Which share of Al replaced by In gives Al (fcc) a product of resistivity and mean free path of 6.8 ×10⁻¹⁶ Ω m² within 0.1 ×10⁻¹⁶ Ω m²? Calculations with PBEsol in VASP answer this. Calculations are available only at 0, 25, 50, 75 and 100 %.

We start at 25 % and obtain 5.5 ×10⁻¹⁶ Ω m².

This is too low, and one run does not show which way to go. A second run at 75 % gives 6.4 ×10⁻¹⁶ Ω m².

The last two runs, joined by a straight line, point to about 97 %. At 100 %, the nearest setting available, the result is 6.8 ×10⁻¹⁶ Ω m².

That matches the target of 6.8 ×10⁻¹⁶ Ω m² within the tolerance, and the search stops here.